**On the pressure required for a prescribed mean nearest-neighbour distance of PbAs2S4 (Pnma)**

The question addressed here is at which pressure the mean nearest-neighbour distance of PbAs2S4 (Pnma) reaches 2.4348 Å, within 0.0010 Å. It is answered by PBE calculations in VASP 6.6.1. The set of settings at which runs are possible is limited to 0, 1.5, 3 and 6 GPa.

The search begins at 6 GPa, where the value is 2.4453 Å. The search began at an extreme of the available settings. The value obtained there was too high, which leaves only settings on one side. Of these, 3 GPa is taken next and gives 2.4425 Å.

The change was in the right direction but insufficient, so the next run is made further on, at 0 GPa. It yields 2.4212 Å. From a linear estimate based on the last two runs, the target lies at about 1.9 GPa. The next run is therefore made at 1.5 GPa, the nearest available setting, and gives 2.4354 Å. The target, 2.4348 Å, is thus reached within the tolerance after four runs.